This example searches 13 crystals that contain nitrogen for an elastic constant C33 of 447 GPa, within 10 GPa. Using MACE with MACE-MPA-0, we calculate the candidates one by one.

Earlier calculations already give the volume per atom of each candidate, as listed in the table below.

\begin{tabular}{lr}
\hline
candidate & volume per atom (Å³) \\
\hline
Al4Ga4As3PN4 (R3m) & 16.53 \\
VCrMo2N4 (P-6m2) & 9.30 \\
HfVCrN3 (I4mm) & 10.11 \\
TaNb4VN6 (P-6) & 11.16 \\
SiGe5N8 (R-3m) & 9.89 \\
Zr2NbW3N6 (P3m1) & 11.22 \\
HfTi4Nb2N7 (R3m) & 10.26 \\
GaIn2SbN4 (P3m1) & 15.91 \\
ZrVN2 (R-3m) & 10.39 \\
RuMoN2 (R-3m) & 10.07 \\
Zr3CN (R32) & 15.06 \\
AlInSbN (P3m1) & 22.25 \\
InBN2 (P3m1) & 10.62 \\
\hline
\end{tabular}

Since earlier results for crystals that contain nitrogen show that a larger volume per atom mostly goes with a lower elastic constant C33, we can use the volume per atom to guide the choice.

The first candidate is Zr2NbW3N6, with an elastic constant C33 of 260 GPa.

Below the target: a smaller volume per atom is needed, and VCrMo2N4, at 9.30 Å³, gives 728 GPa.

A linear estimate from the two most recent results suggests a volume per atom of roughly 10.45 Å³. The closest candidate left is ZrVN2, at 10.39 Å³, which yields 368 GPa.

Joining the last two results with a straight line points to a volume per atom near 10.15 Å³. The closest remaining candidate is HfVCrN3, at 10.11 Å³, which yields 308 GPa.

Here the result for HfVCrN3 went the wrong way, against what the rule of thumb suggests. The volume per atom is therefore not all that counts. We continue with the search. As the value falls short of the target, a crystal with a smaller volume per atom is chosen next. This is SiGe5N8, at 9.89 Å³, and the result is 486 GPa.

This is above the target. A larger volume per atom should help. RuMoN2 has a volume per atom of 10.07 Å³, and its result is 451 GPa.

Since the result lies within the tolerance of the target, this is the crystal we were searching for.